# Picking one of the crystals that contain titanium by its maximum zone-centre phonon frequency without LO shift

We have 11 crystals that contain titanium. We want one with a maximum zone-centre phonon frequency without LO shift of 870.1 cm⁻¹, give or take 10.0 cm⁻¹. Each candidate is calculated separately with MACE-MPA-0 in MACE.

Each candidate comes with a known mean atomic mass. The table shows these values.

| candidate | mean atomic mass (u) |
|---|---|
| Zr4Ti3TaSi8 (Pm) | 57.13 |
| Mg4TiSnO8 (F-43m) | 27.98 |
| TiCo2Pd (P4mm) | 68.04 |
| Ti2FeSnC (P4/mmm) | 56.46 |
| TiNbPb2O6 (P4mm) | 65.12 |
| TiHgCO (P3m1) | 69.12 |
| Zr2TiSnO8 (I-42m) | 39.75 |
| Ti2AlB (P6_3/mmc) | 33.38 |
| TiSi2GeO8 (Immm) | 25.39 |
| NaTi2SbC (P4/mmm) | 50.50 |
| Ti6CN5 (C2/m) | 30.77 |

Earlier results give us a hint for crystals that contain titanium. Those with a higher mean atomic mass mostly have a lower maximum zone-centre phonon frequency without LO shift. We let this guide the choice. The first candidate is Mg4TiSnO8. Its maximum zone-centre phonon frequency without LO shift comes out at 707.9 cm⁻¹. That is too low. So we want a crystal whose mean atomic mass is lower. We take TiSi2GeO8, with a mean atomic mass of 25.39 u. It gives 864.4 cm⁻¹. This meets 870.1 cm⁻¹ within the tolerance. So the search has found its crystal.